# Searching crystals that contain caesium for a given effective hole mass

We're looking among 11 crystals that contain caesium for one with an effective hole mass of 0.691 mₑ, to within 0.100 mₑ. We work through them one by one, using SCAN in VASP.

The table below collects the band gap of the candidates, as found in earlier calculations.

\begin{tabular}{lrr}
\hline
candidate & structure & band gap (eV) \\
\hline
CsLiSe & P4/nmm & 2.797 \\
Cs2AgBiCl6 & Fm-3m & 1.984 \\
CsInCl3 & Fm-3m & 1.918 \\
CsLuCdS3 & Cmcm & 3.176 \\
CsGeI3 & cubic perovskite & 0.480 \\
CsClO3 & R3m & 5.899 \\
CsPbI2Br & P4/mmm & 1.565 \\
CsAu3Se2 & P-3m1 & 2.159 \\
CsPbBr3 & Pnma & 3.183 \\
CsKH2F4 & I422 & 7.226 \\
CsGeI2Br & P4/mmm & 0.516 \\
\hline
\end{tabular}

In crystals that contain caesium, the trend from earlier results is that the effective hole mass is mostly larger where the band gap is larger. We'll let that guide the choice. First up is CsGeI2Br: 0.052 mₑ. Too low. Next is CsInCl3, whose band gap is larger at 1.918 eV, and it gives 0.711 mₑ. So the search stops here: this crystal is the one, found after two runs.